Using PBEsol in VASP 6.6.1, we calculate the formation energy of 11 crystals of space group R-3c that contain fluorine one at a time until one comes to -0.967 eV/atom, within 0.060 eV/atom.

The table below lists the known mean atomic mass of each candidate.

| candidate | mean atomic mass (u) |
|---|---|
| CrF3 | 27 |
| AlF3 | 21 |
| InF3 | 43 |
| VF3 | 27 |
| KBe2BO3F2 | 17 |
| GaF3 | 32 |
| Cu2F3 | 37 |
| RhF3 | 40 |
| LiNbF3 | 31 |
| Ag2F3 | 55 |
| Na2F3 | 21 |

Previous results for crystals of space group R-3c that contain fluorine point to a simple trend, in which those with a higher mean atomic mass mostly also have a higher formation energy. The choice of candidates follows this trend.

1. RhF3 goes first, with a formation energy of -1.530 eV/atom.
2. The value is too low. InF3 has a higher mean atomic mass, namely 43 u, so it comes next, giving -2.504 eV/atom.
3. For InF3 the result moved the wrong way, against the rule of thumb, which shows that the mean atomic mass does not settle everything. The search continues. To bring the result up, we choose Ag2F3, whose mean atomic mass is higher at 55 u. The calculation gives -0.995 eV/atom.

The value agrees with the target within the tolerance, and the search is complete after three runs.